Which strain along [0001] under uniaxial stress gives RuBiO3 (R3c) a volume per atom of 12.05 Å³? A deviation of up to 0.01 Å³ is accepted. The volume per atom is calculated with r2SCAN in VASP. Calculations can be done for -1.2, 0, +1.2 and +2.4 % and for no other setting.

The first run, at +1.2 %, gives 12.22 Å³. So far the result is too high. We know that stretching a crystal usually gives it more volume. That points to 0 %, which gives 12.14 Å³. The linear estimate from the last two runs is about -1.3 %. We take -1.2 %, the nearest available, and obtain 12.05 Å³. The target is 12.05 Å³, and this result lies within the tolerance. We stop here.